# A search among crystals of two elements for a given volume per atom

We search 9 crystals of two elements for a volume per atom of 12.040 Å³. The tolerance is 0.300 Å³. Candidates are calculated one after the other with optB86b-vdW in VASP.

Below, each candidate appears with its known mean atomic mass.

```
candidate	structure	mean atomic mass (u)
MnFe	CsCl type	55.39
AlNi	CsCl type	42.84
AgRu	R-3m	104.47
SrIr2	cubic Laves	157.35
SnO2	Fddd	50.24
NiW	P4/mmm	121.27
SiC	WC type	20.05
NbRu	CsCl type	96.99
V3Sn	Pm-3n	67.88
```

In earlier results for crystals of two elements, a larger volume per atom mostly comes with a higher mean atomic mass. Candidates are chosen with this in mind. For V3Sn, the first candidate, the volume per atom is 14.934 Å³. This is too high, so a crystal with a lower mean atomic mass is next: SnO2, with 50.24 u. It gives 22.962 Å³. The result for SnO2 moved away from the target, against the rule of thumb. So mean atomic mass is not all that counts. The search goes on. Since the value is too high, we try SiC. Its mean atomic mass of 20.05 u is lower. The result is 9.143 Å³. By a straight line through the last two points, the target lies near a mean atomic mass of 26.38 u. We take AlNi, with 42.84 u, and obtain 11.917 Å³. The tolerance is met. The search is complete after four runs.